**Identification of a crystal with a given formation energy from among crystals that contain iodine**

Using PBE in VASP, the formation energy is calculated for one candidate after another, in order to find which of 15 crystals that contain iodine reaches -0.65 eV/atom within 0.05 eV/atom.

Earlier calculations give the following values of volume per atom for the candidates.

| candidate | structure | volume per atom (Å³) |
|---|---|---|
| CsNaI2 | P-3m1 | 46.166 |
| La2Ru2I | P6_3/mmc | 29.247 |
| Fe2SeI2O | P4mm | 22.575 |
| In4Tl4IBr4Cl3 | I4mm | 33.175 |
| Cd2SbI | P4/mmm | 30.099 |
| CsRbSnI4Br2 | Cm | 45.296 |
| K2SnPbICl5 | Pmmm | 38.730 |
| Rb2HfI2Cl4 | I4/mmm | 37.051 |
| K4P3I3 | Cm | 48.466 |
| K2OsI5Br | I4mm | 39.611 |
| Cs2LiInI6 | P4/mmm | 44.749 |
| MgZnIN | R3m | 17.558 |
| K2SnI6 | P4/mnc | 44.039 |
| Cs2SnPbICl5 | Pmmm | 39.603 |
| Ag3I2Br | P-6m2 | 28.369 |

The choice is guided by earlier results for crystals that contain iodine: where the volume per atom is larger, the formation energy mostly takes a smaller value.

The first crystal calculated is K2SnPbICl5, with a result of -1.31 eV/atom.

The result lies below the target. The next choice is therefore La2Ru2I, whose volume per atom of 29.247 Å³ is smaller. Its result is -0.65 eV/atom.

This crystal is therefore the one sought, and the search ends.